The aim was to find which of 10 films that contain arsenic has an ionisation energy of 5.19 eV to within 0.03 eV. Candidates were calculated one after another with VASP at the PBE level. Below, the band gap known from earlier calculations is tabulated for each of the candidates.

```json
[
  {"candidate": "In5Sb4As(100)", "crystal structure": "I-4m2", "film": "7.0 Å", "band gap (eV)": 0.315},
  {"candidate": "AlIn4As5(010)", "crystal structure": "Cm", "film": "4.3 Å", "band gap (eV)": 1.624},
  {"candidate": "Na2LiGaAs2(110)", "crystal structure": "Cmce", "film": "9.2 Å", "band gap (eV)": 0.726},
  {"candidate": "In4SbAs3(11-20)", "crystal structure": "P3m1", "film": "4.4 Å", "band gap (eV)": 1.675},
  {"candidate": "AlAs(10-10)", "crystal structure": "wurtzite", "film": "10.5 Å", "band gap (eV)": 1.562},
  {"candidate": "AlGaAsN(11-20)", "crystal structure": "R3m", "film": "7.1 Å", "band gap (eV)": 0.764},
  {"candidate": "GaIn2SbAs2(010)", "crystal structure": "Imm2", "film": "19.6 Å", "band gap (eV)": 0.221},
  {"candidate": "Ga5In10Sb4As11(11-20)", "crystal structure": "–", "film": "11 Å, Sb at the surface", "band gap (eV)": 0.599},
  {"candidate": "Ga4SbAs2P(010)", "crystal structure": "Cm", "film": "8.2 Å", "band gap (eV)": 1.029},
  {"candidate": "Al3In2Sb4As(11-20)", "crystal structure": "R3m", "film": "6.7 Å", "band gap (eV)": 0.261}
]
```

The choice of the next candidate was based on earlier results for films that contain arsenic, according to which a larger band gap is mostly accompanied by a higher ionisation energy. A value of 4.88 eV was obtained for the first candidate, Al3In2Sb4As(11-20). A crystal with a larger band gap was required, since the result was too low. For Na2LiGaAs2(110), with 0.726 eV, the calculation yielded 4.11 eV. The value for Na2LiGaAs2(110) runs against the assumed trend and lies further from the target, which shows that more than the band gap is involved. Further candidates were considered. Since the value fell short of the target, In4SbAs3(11-20), with a larger band gap of 1.675 eV, was calculated next, yielding 5.20 eV. Agreement within the tolerance was thereby obtained, and the search among the crystals was ended after three runs.